Which of the crystals that contain aluminium has the wanted effective electron mass?

The task is to find, among 10 crystals that contain aluminium, a crystal whose effective electron mass is 0.19 mₑ, to within 0.02 mₑ. Each candidate is calculated in turn with PBE in GPAW 26.7.0. Before these calculations, the structures had been relaxed with another method, PBEsol.

The following table shows the band gap of the candidates, as found in earlier calculations.

```
candidate	structure	band gap (eV)
Al2GaInS6	R3	1.7
AlCd2AgS4	Pmn2_1	1.5
LaYAl2O6	P4/mmm	3.2
Al3In2As5	C2	1.0
Al2In3SbP4	Cm	0.8
Zn2Al3GaO8	R-3m	3.6
Al2Ga2SbAs2P	Cm	0.6
Sc3AlO6	Cm	3.7
La2YAl3O9	Cmmm	3.3
Al2O3	C2/m	4.7
```

The choice is guided by earlier results for crystals that contain aluminium. In these, a larger band gap mostly comes with a larger effective electron mass. The search starts with Al2In3SbP4, which gives 0.10 mₑ. Below the target: a larger band gap is needed, and Al3In2As5, at 1.0 eV, gives 0.07 mₑ. Here the result for Al3In2As5 went the wrong way, against what the rule of thumb suggests. The band gap is therefore not all that counts. We continue with the search. As the value falls short of the target, a crystal with a larger band gap is chosen next. This is AlCd2AgS4, at 1.5 eV, and the result is 0.18 mₑ. That is close enough to 0.19 mₑ, and the search ends with this crystal.